Among 11 crystals of three elements, I'm looking for one whose minimum direct gap comes to 2.968 eV, within 0.100 eV. Method: r2SCAN in GPAW, one candidate per run.

For each candidate, the formation energy from earlier calculations is as follows.

| candidate | formation energy (eV/atom) |
|---|---|
| AlBiO3 (R-3c) | -2.2028 |
| Cs2PtBr6 (Fm-3m) | -1.3651 |
| Si2CO6 (C222) | -2.1713 |
| MgZrO3 (P4mm) | -3.0433 |
| Sc2Sn2Se5 (Cm) | -1.2014 |
| BaGe2O5 (P-1) | -2.1543 |
| Li2HCl (R-3m) | -1.1651 |
| WTeO6 (Cmmm) | -1.6391 |
| Pb2TeS (Cm) | -0.5655 |
| SrMgTe2 (P4/mmm) | -1.3765 |
| GaBP2 (P3m1) | -0.1920 |

Among crystals of three elements, a higher formation energy has mostly gone with a smaller minimum direct gap in earlier results, so the search uses that as a guide.

I started with SrMgTe2, which gives a minimum direct gap of 1.044 eV.

Too low. Going to a lower formation energy, I picked AlBiO3 (-2.2028 eV/atom), which gives 3.085 eV.

A linear estimate from the two most recent results suggests a formation energy of approximately -2.1554 eV/atom. The nearest remaining candidate is BaGe2O5, with -2.1543 eV/atom, which yields 2.953 eV.

That matches the target of 2.968 eV, and the search is done after three runs.